I am searching for the thickness of a film with (10-10) faces that brings the density of states near the Fermi level of Nb2C (CdI2 type) to 0.89 states/eV per atom, within 0.02 states/eV per atom. Each run is a PBEsol calculation in GPAW 26.7.0. My runs have to be done at one of 5.4, 8.1, 10.8 and 13.5 Å.

At 13.5 Å the result is 0.64 states/eV per atom.

My starting point was already at the end of the range, and the result there was too low. That leaves only one direction to go, so the next run was 10.8 Å, which gave 0.69 states/eV per atom.

The last step went the right way but not far enough, so I went further, to 8.1 Å. It gives 0.88 states/eV per atom.

This is within tolerance, so the search ends after three runs.

Below is each run I described above, listed in the order of running.

```
thickness (Å)  DOS within 0.2 eV of the Fermi level (states/eV per atom)
13.5                                                                0.64
10.8                                                                0.69
8.1                                                                 0.88
```